Using HSE06 in VASP 6.6.1, we search for the biaxial strain in its plane that brings the ionisation energy of PbSe (single layer) to 4.77 eV, accepting any result within 0.03 eV. Before these calculations, the structures had already been relaxed with PBEsol. The available settings are -2, -1, 0, +1 and +2 %, and any answer must come from this list.

A first run at −2 % yields 4.35 eV. The first run already used the setting at the end of the range, and its value came out too low. Only settings on one side remain, so the next run used 0 %, which gave 4.64 eV. A linear estimate from the two most recent runs gives about +0.9 %. The nearest available setting is +1 %, which yields 4.77 eV. The value is within the tolerance, and we stopped the search at this point, after three runs in total.